Biaxial strain in the (11-20) plane required for a specified mean nearest-neighbour distance in AuSn (NiAs type)

At which biaxial strain in the (11-20) plane does the mean nearest-neighbour distance of AuSn (NiAs type) come to 2.903 Å, within 0.002 Å? Calculations with PBE in Quantum ESPRESSO answer this. Runs are available only at the following settings: 0, +1, +2 and +3 %.

Run 1 at 0 %: 2.874 Å. Status: too low. Because stretching a crystal usually moves its atoms apart, the search moves to +2 %, which yields 2.904 Å. This is within tolerance of the target, and the search ends.